## AlInTe3 (P6_3/mmc): pressure for a specified volume per atom

Goal: a volume per atom of 28.967 Å³ for AlInTe3 (P6_3/mmc), within 0.200 Å³, set by pressure. All runs are PET-OMat-S calculations in UPET 0.3.1. Only the following settings are available for runs: 0, 2, 4 and 6 GPa.

At 0 GPa, the result is 32.479 Å³. The value is too high. Since pressure lowers the volume per atom, the next run uses 4 GPa, which gives 29.936 Å³. A straight-line estimate gives about 5.5 GPa. The nearest setting, 6 GPa, yields 29.002 Å³. With this result inside the tolerance, the search ends. It took three runs.